Selecting from crystals of space group P3m1 by minimum direct gap

Which of 11 crystals of space group P3m1 has a minimum direct gap of 0.40 eV, within 0.07 eV? The minimum direct gap is calculated for one candidate at a time with r2SCAN+D3(BJ) in GPAW. The structures used here are those obtained from an earlier relaxation with PBE. The candidates and their mean atomic mass, which is already known, are given below.

```
candidate   mean atomic mass (u)
MgZnCdS3                      50
GaAlSb2                       85
GaAlP2                        40
Al4GaInSb6                    85
MgZnCdTe3                     97
Si5GeC6                       24
In2AsP                        84
HgZnTe2                      130
GaAlAs2                       62
Cd2HgSe3                     110
Zn3PbTe4                     114
```

For crystals of space group P3m1, previous results indicate that the minimum direct gap is mostly smaller where the mean atomic mass is higher. The choice of candidates is guided accordingly.

Calculation begins with Zn3PbTe4, which gives 1.52 eV. The result is too high, so a crystal with a higher mean atomic mass is taken next: HgZnTe2, with a mean atomic mass of 130 u. It gives 0.35 eV. Since the value is sufficiently close to the target of 0.40 eV, this is the crystal that was being looked for. The search required two runs.